# Finding the biaxial strain in the (010) plane that gives Al3GaO6 (Cm) its wanted volume per atom

The task: find the biaxial strain in the (010) plane that gives Al3GaO6 (Cm) a volume per atom of 9.259 Å³, within 0.040 Å³. We use PBEsol in the unnamed plane-wave code. Only the settings -4.5, -3, -1.5 and 0 % are available for a run, and the search stays within them.

We start at −1.5 % and obtain 9.539 Å³. At this point the value is too high. The next run uses −3 %, because stretching a crystal usually gives it more volume, and it gives 9.340 Å³. Still not far enough, so the search moves further to −4.5 %, which gives 9.153 Å³. The target of 9.259 Å³ lies between the results for −4.5 % and −3 %, two neighbouring settings, but neither result falls within the tolerance. The closest is −3 %, with 9.340 Å³. A straight line between the two results reaches the target at about −3.6 %.